The aim was a volume per atom of 11.18 Å³ for TiTaCo9W (P3m1), within 0.02 Å³, by varying the strain along [0001] under uniaxial stress. Calculations used PBEsol in VASP 6.6.1. Only -2.4, -1.2, 0, +1.2 and +2.4 % are available as settings for the runs.

The first run, at -2.4 %, gives 11.06 Å³. The current result is too low. Because stretching a crystal usually gives it more volume, the search moved to -1.2 %, which gave 11.13 Å³. A straight line through the last two runs reaches the target at about -0.3 %. The nearest available setting is 0 %, which gives 11.21 Å³. Neither -1.2 % nor 0 % gives a result within the tolerance, although the two settings are neighbours and the target of 11.18 Å³ lies between their results. The best result is 11.21 Å³, for 0 %. A straight line through both results reaches the target at roughly -0.5 %.